## Screening crystals of space group P6/mmm by mean nearest-neighbour distance

We search 13 crystals of space group P6/mmm for a mean nearest-neighbour distance of 2.7898 Å, within 0.0200 Å. Candidates are calculated one by one with PBE+D3(BJ) in CP2K. The candidates and their known mean atomic mass are as follows.

| candidate | mean atomic mass (u) |
|---|---|
| Ag2Hg | 138.78 |
| SrSi2 | 47.93 |
| Ag2Pb | 140.98 |
| SrAu2 | 160.52 |
| Ag2Bi | 141.57 |
| LiCd2 | 77.25 |
| Ag2P | 82.24 |
| CaSi2 | 32.08 |
| LiAu2 | 133.63 |
| LiAg2 | 74.23 |
| BaSi2 | 64.50 |
| Na3N | 20.74 |
| LiCu2 | 44.68 |

In crystals of space group P6/mmm, a higher mean atomic mass tends to come with a larger mean nearest-neighbour distance. Earlier results show this, and it steers the next pick.

Starting with LiCu2, we obtain 2.4088 Å.

This lies below the target. We move to a higher mean atomic mass and pick Ag2Bi (141.57 u). It gives 2.9399 Å.

The result exceeds the target, so a lower mean atomic mass is needed. Ag2P has 82.24 u and gives 2.7058 Å.

The value is too low. Next comes LiAu2, whose mean atomic mass is higher, at 133.63 u. It gives 2.7007 Å.

The result for LiAu2 went the wrong way. The mean atomic mass does not fully control the result. The search continues. Since the value is too low, the next candidate has a higher mean atomic mass. That is Ag2Pb, with 140.98 u. Its result is 2.9220 Å.

Since the value is too high, the next candidate has a lower mean atomic mass. That is Ag2Hg, with 138.78 u. Its result is 2.7884 Å.

The target was 2.7898 Å, and this crystal meets it. We stop after six runs.